**Volume per atom of W (bcc) as a function of biaxial strain in the (001) plane**

Calculations with r2SCAN in the unnamed code are used to find a suitable biaxial strain in the (001) plane for W (bcc). The target is a volume per atom of 15.48 Å³. The tolerance is 0.06 Å³. Calculations are restricted to the settings -3, -1.5, 0, +1.5 and +3 %.

Run one uses -3 %. It yields 15.33 Å³. The current value is too low. It is known that stretching a crystal usually gives it more volume. The search therefore moves to 0 %, which gives 15.91 Å³.

Since the target lies between the values at -3 % and 0 %, the search narrows to that range. The next setting is -1.5 %. It gives 15.62 Å³. Between -3 % and -1.5 % there is no further setting to try. The target of 15.48 Å³ falls between their two results, but both miss the tolerance. The best available setting is -1.5 %, which gives 15.62 Å³. A linear estimate puts the target at roughly -2.2 %.